The question is at which pressure the minimum direct gap of CaSe (rock salt) reaches 2.80 eV, within 0.01 eV. We answer it with PBEsol calculations in ABINIT 10.8.3. For this question, only the settings 0, 1.5, 3 and 6 GPa are open to us in the runs.

Run 1 is made at 0 GPa. Result: 2.85 eV. The first run used a setting at one end of the available range, and its result came out too high. Only settings on one side are left to try, so the next run uses 3 GPa. It gives 2.75 eV.

From a linear estimate through the two most recent runs, the target should lie at about 1.5 GPa. The next run is at 1.5 GPa, the nearest available setting, and gives 2.80 eV. Since this value is within the tolerance, we stop here, after three runs.